Goal: a minimum direct gap of 3.389 eV, within 0.100 eV. Candidates: 13 crystals of space group P1. Method: PBEsol in VASP 6.6.1, one candidate per run.

Each candidate's volume per atom has been calculated before. The values are listed below.

```json
[
  {"candidate": "Mg4Si2GeSnO12", "volume per atom (Å³)": 11.91},
  {"candidate": "Al3In5N8", "volume per atom (Å³)": 13.38},
  {"candidate": "Mg4Zr2SiGeN8", "volume per atom (Å³)": 12.69},
  {"candidate": "SiGeSnO6", "volume per atom (Å³)": 14.40},
  {"candidate": "Mg3ZnSi4As8", "volume per atom (Å³)": 22.97},
  {"candidate": "Mg3ZnSi4N8", "volume per atom (Å³)": 10.56},
  {"candidate": "GeO2", "volume per atom (Å³)": 19.55},
  {"candidate": "Mg3ZnSi4P8", "volume per atom (Å³)": 20.32},
  {"candidate": "AlGaIn2Se6", "volume per atom (Å³)": 26.86},
  {"candidate": "Cs4H4Se3SO16", "volume per atom (Å³)": 17.18},
  {"candidate": "Te4Se5", "volume per atom (Å³)": 27.65},
  {"candidate": "TiSi2GeN4O2", "volume per atom (Å³)": 13.28},
  {"candidate": "TeH2O3", "volume per atom (Å³)": 10.87}
]
```

Earlier results for crystals of space group P1 show that a larger volume per atom mostly goes with a smaller minimum direct gap. This guides the choice. The first candidate is AlGaIn2Se6. Its minimum direct gap comes out at 0.772 eV. Too low. We move to a smaller volume per atom and pick Al3In5N8, whose volume per atom is 13.38 Å³. This gives 0.814 eV. Since the result is too low, we choose a crystal with a smaller volume per atom. This is Mg3ZnSi4N8, at 10.56 Å³. Its result is 4.165 eV. A straight line through the last two results puts the target at a volume per atom of about 11.21 Å³. Of the remaining candidates, TeH2O3 comes nearest (10.87 Å³). It gives 3.440 eV. This is the crystal we wanted. It took four runs.